At what biaxial strain in the (11-20) plane does the mean nearest-neighbour distance of WSi2 (P6_222) reach 2.58 Å, within 0.01 Å? Calculations with PBEsol in VASP 6.6.1 answer this. Only -2, -1, 0, +1 and +2 % are open to calculation.

A first calculation at 0 % gives 2.56 Å.

So far the result is too low. We know that stretching a crystal usually moves its atoms apart. That points to +1 %, which gives 2.58 Å.

That is within the tolerance, so no further run is needed. Total: two runs.